**Looking for the right Debye temperature among crystals of two elements**

We have 13 crystals of two elements and want the one with a Debye temperature of 485.2 K, allowing 10.0 K. The Debye temperature is calculated with PBE in VASP 6.6.1 for one candidate at a time. From earlier calculations we already know the mean nearest-neighbour distance of every candidate. Here they are:

```
candidate,mean nearest-neighbour distance (Å)
SnSe (rock salt),3.029
YO (rock salt),2.411
CoCu (P4/mmm),2.464
CuO (rock salt),2.123
TaNb2 (I4/mmm),2.859
Si3Sn (P-4m2),2.454
HgSe (wurtzite),2.714
HfO2 (I4_1/amd),2.066
TiO (Pm-3m),2.041
CaPd5 (P6/mmm),2.754
SiSn (wurtzite),2.623
TaN (P-62m),2.094
BaBr2 (fluorite),3.361
```

Among crystals of two elements, earlier results show the Debye temperature mostly falling as the mean nearest-neighbour distance rises: a larger mean nearest-neighbour distance usually means a lower Debye temperature. This guides the search. We start with SiSn. Its Debye temperature is 317.4 K. Since we are below the target, we move to a smaller mean nearest-neighbour distance and try HfO2, with a mean nearest-neighbour distance of 2.066 Å. This gives 342.8 K. Too low. Next is TiO, whose mean nearest-neighbour distance is smaller, at 2.041 Å. Its result is 487.1 K. We are within the tolerance now, so the search stops here with this crystal after three runs.